This entry records a search among 8 crystals of space group C2 for one with an effective electron mass of 0.83 mₑ, within 0.03 mₑ. Candidates are calculated one after another with r2SCAN, using VASP 6.6.1. Each candidate's band gap is already known from earlier work and is given in the table below.

```
candidate,band gap (eV)
Cd4Hg2Te4SeS,0.5
Si2GePbO8,2.5
AlGa3Ag4S8,1.8
Cd4P6ICl,1.5
V4WMoO16,1.2
Sn2TeS3,1.8
Mg2Ge2SbAs3,0.9
AlGa3In6P10,1.4
```

For crystals of space group C2, previous results suggest that the effective electron mass is mostly larger when the band gap is larger, and the candidates are chosen with this in mind.

The first calculation, for AlGa3Ag4S8, gives an effective electron mass of 0.20 mₑ. Too low, so Si2GePbO8 is chosen next for its larger band gap of 2.5 eV. Its result is 0.82 mₑ. This crystal is therefore the one that was looked for, and no further candidates need checking.